Finding the right biaxial strain in the (0001) plane for the mean nearest-neighbour distance of NaHg2 (P6/mmm)

Our aim was to tune the biaxial strain in the (0001) plane until the mean nearest-neighbour distance of NaHg2 (P6/mmm) came within 0.01 Å of 3.00 Å. All runs were done in the chgnet package with CHGNet 0.3.0. The runs were limited to -4.5, -3, -1.5 and 0 %, so no other settings were available to us.

The run at 0 % comes out at 3.11 Å. Since stretching a crystal usually moves its atoms apart and our value was too high, it made sense to try -3 % next. That run gave 3.04 Å. From a straight line through the last two runs we expect the target at about -4.7 %. The nearest setting is -4.5 %, giving 3.00 Å. That is within the tolerance, so the search stops here.

For reference, the following table collects every run described above in the order they were done.

```json
[
  {"strain (%)": 0, "mean nearest-neighbour distance (Å)": 3.11},
  {"strain (%)": -3, "mean nearest-neighbour distance (Å)": 3.04},
  {"strain (%)": -4.5, "mean nearest-neighbour distance (Å)": 3.00}
]
```